At what strain along [010] under uniaxial stress does CaMg3Se4 (Cm) have a volume per atom of 27.84 Å³, within 0.02 Å³? Calculations with vdW-DF3-opt1 in Quantum ESPRESSO answer this. Runs exist for -3.6, -2.4, -1.2 and 0 % only.

The search begins at 0 %, with a result of 28.03 Å³.

At this point the value is too high. From physics, stretching a crystal usually gives it more volume, so -1.2 % comes next, with a result of 27.94 Å³.

Drawing a straight line through the two latest results puts the target near -2.5 %. At -2.4 %, the nearest setting, the result is 27.84 Å³.

The search is complete after three runs, since the result lies within the tolerance.